**Search over thickness of a film with (001) faces for a prescribed mean nearest-neighbour distance of CaS (rock salt)**

Calculations with PW91 in GPAW 26.7.0 are carried out at several settings of thickness of a film with (001) faces in order to determine where the mean nearest-neighbour distance of CaS (rock salt) reaches 2.7990 Å, within 0.0010 Å. Calculations are available only at the following settings: 5.6, 8.5, 11.3 and 14.1 Å.

Starting at 14.1 Å, the value obtained is 2.8281 Å. With the first run placed at the limit of the range and its value above the target, the choice of direction is fixed. The workflow proceeds to 11.3 Å, for which the result is 2.8233 Å. The direction of the last step was correct, though the target was not yet reached. A run at 8.5 Å, further along, yields 2.8203 Å. The last step went in the right direction but not far enough, so the next run is made further on, at 5.6 Å. It gives 2.7994 Å. This is sufficiently close to 2.7990 Å, and the search concludes at this point.